Finding a chosen Debye temperature among crystals that contain phosphorus

Using UPET with PET-OMAD-S+D3(BJ), candidates among 9 crystals that contain phosphorus are calculated one by one until one has a Debye temperature of 316.22 K, within 5.00 K. Candidates with their known mean atomic mass:

\begin{tabular}{lrr}
\hline
candidate & structure & mean atomic mass (u) \\
\hline
AlGaInP3 & Cm & 51 \\
Al2Ga4P5N & C2 & 42 \\
Al5In2As6P & Cm & 60 \\
Al3SbP2 & P3m1 & 44 \\
Ga5As3P2 & Imm2 & 64 \\
GaInAsP & Pmm2 & 73 \\
Al3AsP2 & Imm2 & 36 \\
SrCaPBr & P4/mmm & 60 \\
Zn2SiGeP4 & I-4 & 44 \\
\hline
\end{tabular}

Among crystals that contain phosphorus, a higher mean atomic mass mostly goes with a lower Debye temperature, according to earlier results. The choice follows this.

For Al3AsP2, taken first, the Debye temperature is 445.76 K. Since the value is too high, a crystal with a higher mean atomic mass is chosen next. This is Al5In2As6P, with 60 u, and it gives 320.73 K. It meets the target of 316.22 K. This is the crystal sought.